### Tuning the volume per atom of AlAgO2 (R-3m) by share of Al replaced by Sc

Looking for the share of Al replaced by Sc that gives AlAgO2 (R-3m) a volume per atom of 11.235 Å³ (within 0.100 Å³). Using MACE-MPA-0+D3(BJ) in MACE. Settings are limited to 0, 33.3, 66.7 and 100 %. Other values cannot be run.

Started at 100 %. Result: 13.927 Å³.

The value from the first run was too high. That run was already at an end of the available settings. So the search moves to the one side left. Next is 66.7 %, with 12.897 Å³.

By a straight line through the last two points, the target lies at about 13 %. The run at 0 %, the closest setting available, gives 11.239 Å³.

This meets the target of 11.235 Å³. Done after three runs.